To find which of 9 crystals of space group Cm reaches a net spin moment per atom of 0.625 μB within 0.020 μB, the candidates are calculated one by one with vdW-DF-cx in SIESTA. Earlier calculations give the mean nearest-neighbour distance of each candidate, as listed below.

| candidate | mean nearest-neighbour distance (Å) |
|---|---|
| BaSr2CdFe2O6 | 2.11 |
| Mn3TlAuO8 | 1.93 |
| MnCdS2 | 2.43 |
| VAlAs2I2 | 2.59 |
| ScVAs2I2 | 2.63 |
| Mn3InAuO8 | 1.93 |
| VInAs2I2 | 2.64 |
| Mn3AlAuO8 | 1.88 |
| VGaAs2I2 | 2.60 |

The choice of the next candidate draws on earlier results for crystals of space group Cm: there, a larger mean nearest-neighbour distance mostly accompanies a smaller net spin moment per atom. The first candidate is VAlAs2I2, with a net spin moment per atom of 0.136 μB. The result is too low, so the next candidate should have a smaller mean nearest-neighbour distance: BaSr2CdFe2O6, at 2.11 Å, which gives 0.517 μB. To bring the value up, the next candidate is Mn3TlAuO8, whose mean nearest-neighbour distance is smaller at 1.93 Å. The result is 0.622 μB. The tolerance is satisfied, which identifies this crystal as the one the search was looking for.